Here the goal is a transverse speed of sound of 3.36 km/s, to within 0.02 km/s, and the candidates are 11 crystals that contain tungsten. Using EAM in LAMMPS 22 Jul 2025, we calculate them one at a time.

We can start from earlier results, which give the following values of volume per atom for the candidates.

| candidate | structure | volume per atom (Å³) |
|---|---|---|
| WMo3 | P4/mmm | 15.8 |
| W2Mo5 | R-3m | 15.8 |
| TaWMo4 | Cmme | 16.0 |
| WMo6 | Fmmm | 15.7 |
| Ta3WMo3 | R3m | 16.6 |
| TaW12Mo | P-1 | 16.0 |
| WMo3 | Fm-3m | 15.8 |
| AlAgPt2W12 | P2/m | 16.7 |
| TaW2Mo | C2/c | 16.3 |
| AlWMo2 | Imm2 | 16.2 |
| Ta2W2Mo3 | C2/m | 16.3 |

Previous results give us a rule of thumb for crystals that contain tungsten. When their volume per atom is larger, their transverse speed of sound is mostly lower, and this guides the choice.

WMo3 (P4/mmm) goes first, and its transverse speed of sound comes out at 3.26 km/s. That is too low, so the next pick has a smaller volume per atom: WMo6, at 15.7 Å³. It gives 3.35 km/s. This crystal fits the target of 3.36 km/s, and the search ends here.